# Tuning the density of Fe2CoNi (P4/mmm) by biaxial strain in the (001) plane

Calculations with optB88-vdW in VASP are used to find the biaxial strain in the (001) plane at which Fe2CoNi (P4/mmm) attains a density of 8.416 g/cm³, to within 0.008 g/cm³. Runs can be carried out at 0, +1, +2 and +3 %, and at no other setting.

Starting at 0 %, the calculation returns 8.483 g/cm³. It is known that stretching a crystal usually lowers its density. As the result so far is too high, the search moves to +1 %, where the value is 8.439 g/cm³. The last step moved in the right direction but not far enough, so the next run is made at +3 %. It gives 8.372 g/cm³. By a linear estimate through the last two points, the target lies at about +1.7 %. The next run therefore uses +2 % and gives 8.401 g/cm³. No available setting meets the target within the tolerance. The target of 8.416 g/cm³ lies between the results for the neighbouring settings +1 % and +2 %, but neither result is close enough. The nearest is +2 %, with 8.401 g/cm³, and a linear interpolation between the two reaches the target at about +1.6 %.